This page records a search among 8 crystals of space group Cmc2_1 for a band gap of 2.53 eV (tolerance 0.05 eV). Each candidate was calculated individually with rVV10 as implemented in VASP.

The following table gives the previously known mean atomic mass for every candidate.

| candidate | mean atomic mass (u) |
|---|---|
| SnO | 67.4 |
| BaSnO2 | 72.0 |
| PNF2 | 20.7 |
| AsNF2 | 31.7 |
| SnPbO2 | 89.5 |
| GeO | 44.3 |
| GeSnO2 | 55.8 |
| CdSnO2 | 65.8 |

For crystals of space group Cmc2_1, earlier results indicate that the band gap is mostly smaller where the mean atomic mass is higher. The choice of candidates follows this tendency.

1. The first candidate is PNF2, whose band gap comes out as 5.37 eV.
2. The next candidate is CdSnO2, selected for its higher mean atomic mass of 65.8 u, since the previous value was too high. Its result is 0.24 eV.
3. The last two results define a straight line. It reaches the target at a mean atomic mass of about 45.7 u. Among those left, GeO is closest, at 44.3 u, and gives 1.79 eV.
4. Linear estimate from the last two results: a mean atomic mass of about 34.0 u. The closest remaining candidate is AsNF2, at 31.7 u. It gives 2.51 eV.

The result falls within the tolerance, so this crystal is the one that was looked for, and the search ends after four runs.